The task is to find one of 10 crystals that contain mercury whose volume per atom is 28.704 Å³, within 0.600 Å³. The volume per atom is obtained from calculations with SevenNet-0 in SevenNet, made for a single candidate at a time. The candidates are listed below together with their mean atomic mass, which is known already.

| candidate | structure | mean atomic mass (u) |
|---|---|---|
| HgSnH2O4 | Pmc2_1 | 48 |
| Zn3HgS4 | Cm | 66 |
| Zn4HgS5 | R3m | 62 |
| CdHgSeS | R3m | 106 |
| HgSnTeSe | Ima2 | 131 |
| Cd7HgTe2S6 | P3m1 | 90 |
| Mg2HgSn2S5 | I4/mmm | 65 |
| HgPb3Te4 | R3m | 167 |
| Ag2HgGeSe4 | I-42m | 101 |
| Au5HgSbO6 | P-31c | 108 |

For crystals that contain mercury, earlier results suggest a simple guide: a higher mean atomic mass usually comes with a larger volume per atom. The choice of candidates follows this rule.

1. The search starts with Zn3HgS4, and the result is 21.836 Å³.
2. As the last result is too low, we move to Cd7HgTe2S6, whose mean atomic mass is higher at 90 u, and obtain 28.655 Å³.

The value lies within the tolerance, so this is the crystal the search was meant to find.